Task: find which of 9 point defects in crystals that contain lithium has a maximum gap near the Fermi level of 3.416 eV, within 0.200 eV. The maximum gap near the Fermi level is calculated for one candidate at a time, with r2SCAN in the unnamed plane-wave code.

Earlier calculations give the change in volume per atom of each candidate:

| candidate | crystal structure | defect | change in volume (%) |
|---|---|---|---|
| BaLiAgGeSe4 | I-4 | Ga-doped, cell of 32 atoms | -0.62 |
| Li2In2SeS3 | C2 | 12.5% Sn | 0.83 |
| Li2GeO3 | Cmc2_1 | Si-doped, cell of 36 atoms | -1.27 |
| LiAuS | Fddd | Zn-doped, cell of 24 atoms | -0.38 |
| NaLi4F5 | I4/mmm | Cd-doped, cell of 50 atoms | 6.08 |
| LiF | rock salt | S-doped, cell of 54 atoms | 5.46 |
| Li3Bi | Fm-3m | Sb-doped, cell of 32 atoms | -0.89 |
| Li2PNO2 | Cmc2_1 | Sn-doped, cell of 36 atoms | 6.07 |
| Li3NbS4 | P-43m | 4.17% Ga | 1.55 |

Earlier results for point defects in crystals that contain lithium show that a larger change in volume per atom mostly goes with a larger maximum gap near the Fermi level. This guides the choice.

Start: Sb-doped Li3Bi, with a maximum gap near the Fermi level of 0.752 eV.

Below target. Next candidate: Li3NbS4 with 4.17% Ga, whose change in volume per atom is larger at 1.55 %. Result: 1.624 eV.

The value falls short. A crystal with a larger change in volume per atom should help. S-doped LiF, at 5.46 %, gives 6.870 eV.

Summary after three runs: the wanted crystal should have a change in volume per atom from 1.55 % to 5.46 %. This estimate comes from the results and the search rule. No remaining candidate fits the interval. The best result was 1.624 eV, for Li3NbS4 with 4.17% Ga.